In this example, the question is which of 14 crystals of 5 elements has a shear modulus of 38 GPa, within 4 GPa. We calculate the shear modulus for one candidate at a time, using PET-OMat-S in UPET. The table below collects the volume per atom for all candidates, known from earlier calculations.

```
candidate       structure  volume per atom (Å³)
MgZnCd2Te2S2           P1                 28.46
Al2GaInSe2S4           Pm                 25.44
Zn2CdHgTe2Se2          Pc                 29.89
Zn3Cd3TeSe3S2        P31m                 26.38
Sc2NbVAl4Sb4         C222                 19.74
Al3GaB2As5P            Cm                 19.58
Al2GaCd3As3Se3         Cm                 26.37
Ni2PtIrSi2Ge2          Pm                 14.32
HfTiNbWN4            P2/m                 10.68
Al3Ga3Bi2SbAs3         Cm                 27.72
CsKBa4As2Br4         Imm2                 41.22
Zn4SiGe2SnN8           P1                 11.95
Zr3Hf2TiC2N4         Amm2                 11.93
CaCdCu4Sn2S8        P-42m                 22.19
```

Earlier results for crystals of 5 elements show that those with a larger volume per atom mostly have a lower shear modulus. We can use this to guide the choice. To start, we calculate Al2GaInSe2S4 and obtain 12 GPa. Because the result is too low, we choose Al3GaB2As5P, whose volume per atom of 19.58 Å³ is smaller. Its result is 50 GPa. A straight line through the last two results puts the target at a volume per atom of about 21.43 Å³. Among the crystals left, CaCdCu4Sn2S8 comes nearest (22.19 Å³), and it gives 16 GPa. From the last two results, a linear estimate points to a volume per atom of roughly 20.50 Å³. We try Sc2NbVAl4Sb4, whose volume per atom of 19.74 Å³ is nearest, and obtain 47 GPa. So far the search has not found a match. From the results and the rule that guided the search, the crystal we want should have a volume per atom between 19.74 Å³ and 22.19 Å³, yet none of the remaining candidates falls in that range. The closest result came from Sc2NbVAl4Sb4, with 47 GPa.